Target mean nearest-neighbour distance of CaTe (rock salt): scan over share of Te replaced by Se

We searched for the share of Te replaced by Se that brought the mean nearest-neighbour distance of CaTe (rock salt) to 2.9075 Å, within 0.0100 Å, using LDA calculations in CP2K. Calculations were possible only at 0, 25, 50, 75 and 100 %, so the search was restricted to these settings.

We started at 75 %, which gave 2.9663 Å.

Because the value was too high and one run could not tell the direction, the next run was placed at 25 %. It gave 3.0690 Å.

That moved away from the target, and we turned to the other side with a run at 100 %, which gave 2.9087 Å.

This met the requirement, and no further runs were made.